We are looking among 10 films with (100) faces for one with an ionisation energy of 5.753 eV, give or take 0.060 eV. Candidates are calculated one by one with PBE in GPAW 26.7.0. We already have the band gap of every candidate from earlier calculations. The table sums it up.

| candidate | crystal structure | film | band gap (eV) |
|---|---|---|---|
| Al2GaAs2P(100) | I-4m2 | 4.0 Å | 1.88 |
| Sc5AlN6(100) | C2/m | 9.4 Å | 0.67 |
| GaAlAs2(100) | P-4m2 | 6.1 Å | 0.33 |
| CsLiBr2(100) | P4/nmm | 10.5 Å | 4.25 |
| Si3Ge2(100) | C2/m | 5.7 Å, H-capped | 1.57 |
| Si2CN4(100) | Aea2 | 11.1 Å | 3.75 |
| BaSeO4(100) | Pnma | 9.2 Å | 3.58 |
| K2S3(100) | Cmc2_1 | 3.7 Å | 1.76 |
| SiSn(100) | Pmma | 8.4 Å, H-capped | 1.06 |
| TiBrCl(100) | P4/nmm | 11.5 Å | 0.55 |

For films with (100) faces, earlier results point to a trend: the band gap and the ionisation energy mostly rise together. So a larger band gap suggests a higher ionisation energy, and we pick accordingly. The first candidate is K2S3(100), and its ionisation energy comes out at 4.774 eV. We fell short, so the next pick has a larger band gap. That is BaSeO4(100), with 3.58 eV, giving 5.737 eV. That matches the target of 5.753 eV, and the search ends with this crystal.